A target change in volume per atom among nickel-doped crystals that contain oxygen

The task: find, among 9 nickel-doped crystals that contain oxygen, a crystal whose change in volume per atom is -2.3 % within 0.1 %. We run PBEsol in Quantum ESPRESSO 7.5, one candidate at a time.

Earlier calculations give the distance to the site's neighbours of each candidate. The table below lists them.

```
candidate   crystal structure                      defect  mean distance to neighbours (Å)
ZnO               zinc blende  Ni-doped, cell of 54 atoms                           1.9398
Rh2O3                    R-3c  Ni-doped, cell of 40 atoms                           2.0152
MgZnO2                    R3m  Ni-doped, cell of 32 atoms                           1.9524
ZrO2                   P2_1/c  Ni-doped, cell of 24 atoms                           2.0819
K3Ta3B2O12              P-62m  Ni-doped, cell of 40 atoms                           1.7297
SrTiO3       cubic perovskite  Ni-doped, cell of 40 atoms                           1.8934
Ba2HfPbO6              P4/mmm  Ni-doped, cell of 40 atoms                           1.9547
Cu2O                    Pn-3m  Ni-doped, cell of 24 atoms                           1.8195
MgZn3O4                 I-42m  Ni-doped, cell of 32 atoms                           1.9462
```

Among nickel-doped crystals that contain oxygen, a larger distance to the site's neighbours has mostly gone with a smaller change in volume per atom in earlier results. That guides which candidate we try.

For Ni-doped K3Ta3B2O12, the first candidate, the change in volume per atom is 2.3 %.

Too high. We move to a larger distance to the site's neighbours and take Ni-doped Rh2O3, with 2.0152 Å, which gives -0.8 %.

Above the target, so a larger distance to the site's neighbours is next: Ni-doped ZrO2 with 2.0819 Å. Result: -2.3 %.

This is the crystal we were after, found after three runs.